### Finding the right pressure for a chosen volume per atom in GaInO3 (C2/m)

At which pressure does the volume per atom of GaInO3 (C2/m) reach 10.974 Å³, give or take 0.050 Å³? Calculations with PBEsol in the unnamed code can answer that. Only 0, 4, 8 and 16 GPa are available as settings for the runs.

The first run, at 16 GPa, gives 10.483 Å³. Physics gives a clear hint here, since pressure lowers the volume per atom. As the value so far is too low, the next step is 8 GPa, which yields 10.988 Å³. This meets the target of 10.974 Å³ within the tolerance, so no further runs are needed. In all, the search took two runs.